### Adjusting the pressure to reach a target density in Ba2SiO4 (Pnma)

At which pressure does the density of Ba2SiO4 (Pnma) reach 5.417 g/cm³, within 0.030 g/cm³? To answer this I ran calculations with rigid-ion Morse in LAMMPS 22 Jul 2025. As it stands, we can compute results at 0, 2, 4 and 8 GPa and at no other settings.

A first run at 4 GPa gave a value of 5.569 g/cm³. It is known that pressure raises the density. As the value was too high, the next run used 2 GPa, and the result was 5.428 g/cm³. With this result the target is met within the tolerance, after two runs.